## Search over pressure for a set lattice parameter a in MgH2O2 (P-3m1)

The aim is to find the pressure at which the lattice parameter a of MgH2O2 (P-3m1) reaches 3.0990 Å, to within 0.0030 Å. Calculations with r2SCAN+D4 in VASP 6.6.1 are used for this. The choice of setting is confined to 0, 1.5, 3 and 6 GPa.

First run: 3.1076 Å at 1.5 GPa.
The value so far is too high. Since pressure usually shortens the lattice parameters, the next setting is 3 GPa, which gives 3.0930 Å.
Between 1.5 GPa and 3 GPa the result crosses 3.0990 Å, but no available setting gets close enough. The nearer of the two is 3 GPa (3.0930 Å). A straight-line estimate places the target at about 2.4 GPa.